## Screening films with (100) faces by their ionisation energy

Here we search 8 films with (100) faces for one whose ionisation energy comes to 9.7 eV within 0.1 eV. Calculations with optB88-vdW in CP2K are run for one candidate at a time.

Earlier calculations already give the mean nearest-neighbour distance of each candidate, as listed in the following table.

```
candidate         crystal structure    film  mean nearest-neighbour distance (Å)
HfSnO4(100)                    Cmmm  10.2 Å                               2.0348
Sc2GeTe2Se2(100)               Imm2   8.5 Å                               2.6872
TiO2(100)                  I4_1/amd   7.6 Å                               1.8657
NaBF4(100)                     Cmcm   6.8 Å                               1.5635
SrS3(100)                      Aea2   6.7 Å                               2.3289
ZrO2(100)                  P4_2/nmc   3.6 Å                               2.0044
HfNF(100)                    Pmn2_1   8.3 Å                               2.0173
RbAuI3(100)                    C2/m  11.7 Å                               2.9039
```

To choose among the candidates, we relied on a trend seen in earlier results for films with (100) faces: a larger mean nearest-neighbour distance mostly goes with a lower ionisation energy.

Our first choice is RbAuI3(100), with a calculated ionisation energy of 5.2 eV.

We need to bring the value up, so the next crystal should have a smaller mean nearest-neighbour distance. We pick ZrO2(100) (2.0044 Å) and get 6.6 eV.

That is too low. The next candidate should have a smaller mean nearest-neighbour distance, so we choose NaBF4(100), with 1.5635 Å, and obtain 9.7 eV.

This crystal is therefore the one we set out to find, with 9.7 eV as the target, and no further candidates needed checking.